### Screening crystals that contain copper for a given maximum zone-centre phonon frequency without LO shift

The aim is to find, among 11 crystals that contain copper, one whose maximum zone-centre phonon frequency without LO shift equals 249.67 cm⁻¹ within 5.00 cm⁻¹. Candidates are calculated one at a time with GFN1-xTB, using tblite 0.8.0. For each candidate, the mean atomic mass is available in advance, as listed below.

```json
[
  {"candidate": "CuAg3Br4", "structure": "R-3m", "mean atomic mass (u)": 88.3},
  {"candidate": "LiZr4CuS8", "structure": "F-43m", "mean atomic mass (u)": 49.4},
  {"candidate": "CuAgCl2", "structure": "P3m1", "mean atomic mass (u)": 60.6},
  {"candidate": "Cu3IBr2", "structure": "P-3m1", "mean atomic mass (u)": 79.6},
  {"candidate": "Cu2ICl", "structure": "R-3m", "mean atomic mass (u)": 72.4},
  {"candidate": "Cu5Cl4F", "structure": "I4/mmm", "mean atomic mass (u)": 47.9},
  {"candidate": "Cu2HgBr4", "structure": "I-42m", "mean atomic mass (u)": 92.5},
  {"candidate": "Cu2IBr", "structure": "Pmc2_1", "mean atomic mass (u)": 83.5},
  {"candidate": "CuAgCl2", "structure": "R3m", "mean atomic mass (u)": 60.6},
  {"candidate": "Cu3AuCl4", "structure": "I4/mmm", "mean atomic mass (u)": 66.2},
  {"candidate": "Cu2BrCl", "structure": "P3m1", "mean atomic mass (u)": 60.6}
]
```

Among crystals that contain copper, a higher mean atomic mass mostly goes with a lower maximum zone-centre phonon frequency without LO shift, according to earlier results. The search uses this trend. The calculation begins with CuAgCl2 (R3m) and yields 260.04 cm⁻¹. Being above the target, the result calls for a higher mean atomic mass. The next candidate, Cu3AuCl4 at 66.2 u, gives 253.16 cm⁻¹. It is the crystal that was looked for, and the search ends here.